Using HSEsol in VASP, we search for the pressure at which the volume per atom of CaMg3Se4 (Cm) equals 24.41 Å³ to within 0.20 Å³. The only settings at which we can run the calculation are 0, 1, 2 and 3 GPa.

The search opens with a run at 0 GPa, which gives 27.79 Å³. So far the result is too high. Physics tells us that pressure lowers the volume per atom, and following that hint we move to 2 GPa, where the value comes out at 24.80 Å³. The last step went in the right direction but not far enough, so we move further on, to 3 GPa. It gives 24.38 Å³. That falls within the tolerance, so no further runs are needed, and the search is complete after three runs.